For Cd3Te2S (Cm), the biaxial strain in the (001) plane is varied until the strain normal to the plane comes within 0.200 % of -1.637 %, with each setting calculated in LAMMPS 22 Jul 2025 at the Stillinger-Weber level. The available settings are limited to -2.4, -1.2, +1.2 and +2.4 %, and no runs are possible at other values.

A first calculation at +1.2 % yields -0.880 %. Because a crystal that is stretched in a plane usually gets thinner across it and the current value is too high, +2.4 % is chosen for the next run. It yields -1.760 %. The target is thereby met within the tolerance, so no further runs are made.